Calculations with PBEsol in ABINIT 10.8.3 determine at which biaxial strain in the (0001) plane the density of Ga3InSb4 (P3m1) reaches 5.330 g/cm³ within 0.030 g/cm³. Computations were restricted to -3, -1.5, 0, +1.5 and +3 %.

The first run, at 0 %, gives 5.604 g/cm³. The current value is too high, and stretching a crystal usually lowers its density. Accordingly, +3 % is tried next and yields 5.351 g/cm³. This is within tolerance of the target, and the search ends.